I look for an ionisation energy of 6.8 eV, within 0.1 eV, among 10 films that contain oxygen. Each candidate is calculated separately with PBEsol in the unnamed plane-wave code.

I start from the mean nearest-neighbour distances calculated earlier for each candidate.

```
candidate       crystal structure                    film  mean nearest-neighbour distance (Å)
Sr2HfRuO6(100)               I4/m                   5.6 Å                               2.0267
Cs2O(001)                    Pnnm                   8.4 Å                               2.7287
LaZnPO(101)                P4/nmm                   3.6 Å                               2.2712
GaInO3(001)                  C2/m                  11.8 Å                               1.8947
Zn2Sn2SO5(001)                  –  12 Å, S at the surface                               2.0021
Mg3ZnO4(110)               P4/mmm                   6.3 Å                               2.0975
Bi2SeO6(110)                 Ccce                  10.7 Å                               1.9002
Mn2As2O7(110)                C2/m                   5.2 Å                               1.7649
ZrGeO4(100)                  C2/m                   5.6 Å                               1.8781
Si2N2O(110)                Cmc2_1                   4.7 Å                               1.6360
```

My choice follows earlier results for films that contain oxygen, in which the ionisation energy is mostly lower where the mean nearest-neighbour distance is larger.

I start with Mg3ZnO4(110). Its ionisation energy comes out at 4.8 eV.

Below target. The next choice is Si2N2O(110), with a smaller mean nearest-neighbour distance of 1.6360 Å, giving 6.8 eV.

This crystal fits, which ends the search.